The aim was to find, among 13 crystals that contain germanium, a crystal whose formation energy is 0.1491 eV/atom to within 0.0300 eV/atom. Each candidate was calculated separately using MACE-MPA-0 in MACE 0.3.16. For each candidate, the volume per atom from earlier calculations is as follows.

\begin{tabular}{lr}
\hline
candidate & volume per atom (Å³) \\
\hline
Mn12Si3Ge (Pm-3m) & 11.14 \\
Si2GeN4 (Imma) & 8.99 \\
TiSiGe2 (P-4m2) & 24.03 \\
Ge3Sn3N8 (C2) & 13.48 \\
NiRu2Si2Ge (P4/mmm) & 12.52 \\
GeSn3Pb4 (Cm) & 37.40 \\
LaGdGe2Sn2 (Pmm2) & 26.65 \\
Si7Ge7SnC (R3m) & 21.02 \\
Ge3Pb (P-6m2) & 27.77 \\
NiIrGe2 (Pmn2\_1) & 14.92 \\
Co3WSi3Ge (R3) & 12.21 \\
Co3PtSi3Ge (Pm) & 12.95 \\
PdPtSiGe (Pm) & 15.78 \\
\hline
\end{tabular}

Earlier results for crystals that contain germanium show that those with a larger volume per atom mostly also have a higher formation energy, and this is used to guide the choice of candidates.

1. The calculation for Mn12Si3Ge, the first candidate, gives -0.2628 eV/atom.
2. The value is too low. Moving to a larger volume per atom, the next candidate was Si7Ge7SnC, with 21.02 Å³, and it gave 0.1422 eV/atom.

That matches the target of 0.1491 eV/atom, so this crystal is the one looked for.